### Mean nearest-neighbour distance of Zn5HgSe2S4 (Cm) as a function of biaxial strain in the (001) plane

Sought: the biaxial strain in the (001) plane that gives Zn5HgSe2S4 (Cm) a mean nearest-neighbour distance of 2.4097 Å ± 0.0006 Å. Method: PBE. Program: the unnamed code. Calculations are available only at 0, +0.5, +1 and +1.5 %.

Starting at +0.5 %, the value obtained is 2.4055 Å.

It is known that stretching a crystal usually moves its atoms apart. As the value so far is too low, the search continued with +1 %. The result was 2.4096 Å. This meets the target within the tolerance. No further runs were made.